TiSe2 (CdI2 type), mean nearest-neighbour distance. Want 2.5124 Å, within 0.0006 Å. Will scan pressure. LDA calculations in GPAW. Settings are limited to 0, 0.5, 1, 1.5 and 2 GPa. Other values cannot be run.

Started at 1 GPa. Result: 2.5067 Å. So far the value is too low. We know that pressure usually brings the atoms closer together. That points to 0 GPa, which gives 2.5126 Å. Close enough to 2.5124 Å. Search done after two runs. For exactly 2.5124 Å, interpolation gives about 0.034 GPa.